Here the pressure is varied until the density of LaNbSe4 (P-4m2) comes to 6.206 g/cm³, allowing 0.020 g/cm³ either way. Each run is a PBEsol calculation in GPAW 26.7.0. Only the following settings can be run: 0, 1.5, 3 and 4.5 GPa.

A first run at 3 GPa comes out at 6.307 g/cm³. Here it helps to recall that pressure raises the density. The value is currently too high, so the next run uses 1.5 GPa and gives 6.193 g/cm³. This result is close enough to 6.206 g/cm³, and the search ends after two runs. Interpolated between the calculated points, the setting for exactly 6.206 g/cm³ is roughly 1.67 GPa.